Among 11 crystals of four elements, the aim is one with a longitudinal speed of sound of 3.037 km/s, give or take 0.200 km/s. The longitudinal speed of sound is calculated with PET-OMat-S in UPET 0.3.1 for one candidate after another.

Known values of mean atomic mass for all candidates are collected below.

```
candidate    structure  mean atomic mass (u)
ZrHfTi2N4       P4/mmm                 52.68
Al6Co3Ni2Ag      P-3m1                 47.00
ZnSnAsP           Pmm2                 72.50
VGaCu2Se4          I-4                 70.46
HfWMoC2            R3m                 96.46
HfTaSiC            R3m                 99.88
TaWSi2Ge2         Amm2                 94.37
ScAlIn2N4           Pm                 44.70
SiGe2SnS8           C2                 45.71
CuAuBiSb          P3m1                147.81
TaSi5SnC5           P3                 41.68
```

Previous results offer a hint for crystals of four elements: where the mean atomic mass is higher, the longitudinal speed of sound is mostly lower.

To begin, VGaCu2Se4 is calculated. Its longitudinal speed of sound is 4.096 km/s. Since the value is above the target, TaWSi2Ge2 follows, its mean atomic mass of 94.37 u being higher. It returns 5.749 km/s. The result for TaWSi2Ge2 moved away from the target, against the rule of thumb, so mean atomic mass is not all that counts. The search goes on. Since the value is above the target, CuAuBiSb follows, its mean atomic mass of 147.81 u being higher. It returns 3.006 km/s. That matches the target of 3.037 km/s, so this crystal is the one sought.